Which of 9 films with (001) faces has a band gap of 0.880 eV, within 0.100 eV? The band gap is calculated with PBEsol in CP2K 2026.2, one candidate at a time.

The mean nearest-neighbour distance of every candidate is known from previous calculations. Here they are.

```
candidate     crystal structure    film  mean nearest-neighbour distance (Å)
ZrTiO4(001)                P2_1  15.3 Å                                 1.94
LaNbO4(001)              I4_1/a   8.8 Å                                 1.96
GeO2(001)                rutile   4.3 Å                                 1.81
CoNiAs2(001)               Pnnm   3.6 Å                                 2.33
TiO2(001)              I4_1/amd   4.8 Å                                 1.92
NiGe(001)                  Pnma   5.7 Å                                 2.35
HfN(001)              rock salt   6.7 Å                                 2.18
SnO2(001)                  Pa-3   5.2 Å                                 2.05
Co2SiGe(001)               P2_1   9.1 Å                                 2.28
```

For films with (001) faces, the mean nearest-neighbour distance and the band gap tend to move in opposite directions. Earlier results show that a larger mean nearest-neighbour distance mostly means a smaller band gap. The search follows that hint. The first calculation is for ZrTiO4(001). It yields 2.501 eV. That is too high, so the next candidate should have a larger mean nearest-neighbour distance. The choice is HfN(001), whose mean nearest-neighbour distance is 2.18 Å. It gives 0.000 eV. A linear estimate from the last two results points to a mean nearest-neighbour distance near 2.10 Å. The closest remaining candidate is SnO2(001), with 2.05 Å. Its result is 0.865 eV. This crystal is the one the search was looking for.